This search looked for a crystal among 8 crystals that contain oxygen with a minimum direct gap of 2.1 eV, within 0.1 eV. The minimum direct gap was computed one candidate at a time, with PBE in Quantum ESPRESSO 7.5. Earlier calculations had given the formation energy for each candidate, as shown in the following table.

| candidate | structure | formation energy (eV/atom) |
|---|---|---|
| LuYAl2O6 | Pmma | -3.29 |
| LiLaO2 | P3m1 | -2.68 |
| K2NbBiO6 | Fm-3m | -1.79 |
| Zr3HfO8 | Amm2 | -3.42 |
| Zn3SiO5 | R3m | -1.69 |
| Mg2ScTaO6 | Pmm2 | -2.69 |
| ZrHfTi2O8 | P422 | -3.22 |
| NaCu7O4 | C2/m | -0.52 |

The choice was guided by earlier results for crystals that contain oxygen, in which a higher formation energy was mostly found together with a smaller minimum direct gap.

The first candidate was ZrHfTi2O8, with a calculated minimum direct gap of 3.0 eV.

This was too high, so a crystal with a higher formation energy was chosen next: LiLaO2, whose formation energy was -2.68 eV/atom. It gave 2.1 eV.

The result was within the tolerance, so this crystal was the one looked for.